# Finding the strain along [1-100] under uniaxial stress that gives Ga3In3AsP5 (P3m1) a chosen mean nearest-neighbour distance

We searched for the strain along [1-100] under uniaxial stress that gave Ga3In3AsP5 (P3m1) a mean nearest-neighbour distance of 2.4192 Å, within 0.0008 Å. The calculations used PET-MAD-S 1.6 in UPET 0.3.1. The available settings were -2, -1, 0, +1 and +2 %. No others could be used.

The first run was at 0 %. It gave 2.4257 Å.

We had a value that was too high. The physics was clear: stretching a crystal usually moves its atoms apart. So -2 % came next. Its result was 2.4173 Å.

The target lay between the results at -2 % and 0 %. So we tried -1 %, between them. It gave 2.4215 Å.

Results for the neighbouring settings -2 % and -1 % bracketed the target of 2.4192 Å. Neither was close enough. The best was -2 %, with 2.4173 Å. A straight line between the two results hit the target at about -1.5 %. No setting was found.